**Setting the maximum atomic spin moment of La2ScFeO6 (R-3) through the strain along [0001] under uniaxial stress**

The target is a maximum atomic spin moment of 3.99 μB for La2ScFeO6 (R-3), with a tolerance of 0.01 μB. The strain along [0001] under uniaxial stress is varied between runs, each calculated with WC in SIESTA 5.4.2. Structural relaxation preceded the calculations and was carried out with PBE. At settings other than -3, -1.5, 0, +1.5 and +3 %, no runs could be done.

Starting at 0 %, one obtains 3.90 μB.

This value is too low. Since a single run does not indicate in which direction to proceed, a second run is made at -3 %. It gives 3.82 μB.

A linear estimate from the last two results places the target near +3.4 %. The run is made at +3 %, the closest available setting, and yields 3.99 μB.

This result is close enough to the target of 3.99 μB, so the search stops here, after three runs in total.